**Search among films that contain indium for a given ionisation energy**

Among 12 films that contain indium, a crystal with an ionisation energy of 5.63 eV, within 0.02 eV, was sought. Candidates were calculated one after another with LDA in GPAW.

Before the search, the mean nearest-neighbour distance of each candidate was known from earlier calculations. The values were these.

```json
[
  {"candidate": "In3SbAsP(100)", "crystal structure": "Imm2", "film": "8.6 Å", "mean nearest-neighbour distance (Å)": 2.583},
  {"candidate": "InP(10-10)", "crystal structure": "wurtzite", "film": "3.6 Å", "mean nearest-neighbour distance (Å)": 2.457},
  {"candidate": "AlInSbN(11-20)", "crystal structure": "R3m", "film": "3.8 Å", "mean nearest-neighbour distance (Å)": 2.055},
  {"candidate": "AlIn2As2P(010)", "crystal structure": "Cm", "film": "6.2 Å", "mean nearest-neighbour distance (Å)": 2.437},
  {"candidate": "Al2In2As3P(010)", "crystal structure": "Cm", "film": "4.1 Å", "mean nearest-neighbour distance (Å)": 2.396},
  {"candidate": "InAs(11-20)", "crystal structure": "wurtzite", "film": "4.3 Å", "mean nearest-neighbour distance (Å)": 2.551},
  {"candidate": "GaInSbAs(11-20)", "crystal structure": "R3m", "film": "4.3 Å", "mean nearest-neighbour distance (Å)": 2.500},
  {"candidate": "InAlN2(110)", "crystal structure": "I-42d", "film": "6.6 Å", "mean nearest-neighbour distance (Å)": 1.886},
  {"candidate": "AlGa2In2As5(010)", "crystal structure": "Cm", "film": "8.2 Å", "mean nearest-neighbour distance (Å)": 2.460},
  {"candidate": "InAgAsI(11-20)", "crystal structure": "R3m", "film": "4.3 Å", "mean nearest-neighbour distance (Å)": 2.544},
  {"candidate": "Al2InSb3(11-20)", "crystal structure": "P3m1", "film": "8.8 Å", "mean nearest-neighbour distance (Å)": 2.655},
  {"candidate": "GaInSb2(11-20)", "crystal structure": "R3m", "film": "4.4 Å", "mean nearest-neighbour distance (Å)": 2.625}
]
```

Earlier results for films that contain indium had shown that those with a larger mean nearest-neighbour distance mostly had a lower ionisation energy. This guided the choice of candidates. The first candidate, InP(10-10), gave an ionisation energy of 5.44 eV. The value lay below the target. Al2In2As3P(010), with a smaller mean nearest-neighbour distance of 2.396 Å, was calculated next and gave 5.64 eV. With this result, the crystal that had been sought was found after two runs.